# The biaxial strain in the (111) plane at which BN (zinc blende) reaches a target phonon-limited hole mobility at 300 K in the strained plane

Runs with PBEsol in Quantum ESPRESSO are used to find the biaxial strain in the (111) plane at which BN (zinc blende) has a phonon-limited hole mobility at 300 K in the strained plane of 279.20 cm²/(V s), to within 20.00 cm²/(V s). The mobility also draws on other calculations: HSE06 bands from VASP, and GGA electron–phonon couplings from Quantum ESPRESSO. Calculations are available only at the following settings: -1, -0.5, 0, +0.5 and +1 %.

The first run, at 0 %, gives 344.96 cm²/(V s).

That exceeds the target, but one point alone does not indicate which way to go. A second run at +0.5 % gives 266.72 cm²/(V s).

The result agrees with the target of 279.20 cm²/(V s) within the tolerance, so the search stops here.